**Volume per atom of Cd3Br2Cl2F2 (Fmmm) as a function of strain along [001] under uniaxial stress**

This record follows a search for the strain along [001] under uniaxial stress that brings the volume per atom of Cd3Br2Cl2F2 (Fmmm) to 30.04 Å³, within 0.01 Å³. All runs used CHGNet 0.3.0 in the chgnet package. Results can be looked up for the settings -1, -0.5, 0, +0.5 and +1 %, but not for any intermediate setting.

At +0.5 %, the first run gives 30.24 Å³. At this point the result is too high. It is known that stretching a crystal usually gives it more volume. The search therefore continues with 0 %, and the value becomes 30.17 Å³. A linear estimate from the last two runs puts the target near -0.93 %. We use the closest available setting, -1 %, and get 30.04 Å³. That is close enough to the target of 30.04 Å³, and the search ends after three runs.